Using the unnamed code at the PBE level, we searched for the biaxial strain in the (0001) plane giving MnO (R-3m) a density of 5.57 g/cm³, within 0.01 g/cm³. The settings open to us are limited to -3, -2, -1 and 0 %.

At 0 % the result is 5.41 g/cm³. At this stage the value is too low. Given that stretching a crystal usually lowers its density, the next setting is -2 %, at 5.52 g/cm³. Linearly, the target should lie near -2.9 %. The closest setting available is -3 %, and it gives 5.57 g/cm³. Close enough to 5.57 g/cm³, so the search is complete.